For InSb (I-4m2), we search for the share of Sb replaced by P that gives a lattice parameter c of 5.93 Å within 0.03 Å, calculating each setting with PBE in the unnamed plane-wave code. Keep in mind that calculations are available only at 0, 33.3, 66.7 and 100 %, so the answer has to be one of these settings.

At 66.7 %, the first calculation yields 6.13 Å.

The value is above the target. With only one point we cannot yet tell the direction, so we try 0 %, which gives 6.52 Å.

The last step went the wrong way, so we try 100 %, on the other side. This gives 5.91 Å.

The target is met within the tolerance, and the search is complete.